### Finding the share of Se replaced by Te that gives PbSe (rock salt) a target bulk modulus

We search for the share of Se replaced by Te that brings the bulk modulus of PbSe (rock salt) to 47.5 GPa ± 0.4 GPa. All runs use PBEsol in Quantum ESPRESSO 7.5. Calculations can be done at 0, 25, 50, 75 and 100 % only.

The search begins at 50 %, which gives 49.6 GPa.

Too high. A second run at 100 % is needed to see the trend. It gives 45.3 GPa.

A linear estimate from the last two runs puts the target near 74 %. We run at 75 %, the closest setting, and get 47.3 GPa.

The result meets the target of 47.5 GPa within the tolerance. The search ends after three runs.